I looked for the biaxial strain in the (0001) plane at which Cd2SnPb2Te5 (R3m) has a volume per atom of 32.424 Å³, within 0.050 Å³. The runs used PET-OMat-S in UPET. The calculations can only be done at -1.5, -0.75, 0, +0.75 and +1.5 %, so those are the values to pick from.

At 0 %, the result was 32.227 Å³.

So far the value is too low. Since stretching a crystal usually gives it more volume, the next setting should be +1.5 %. It gives 32.668 Å³.

A straight line through the two latest results hits the target near +0.67 %. The nearest setting is +0.75 %, and there the result was 32.450 Å³.

This lies within the tolerance of the target. The search took three runs.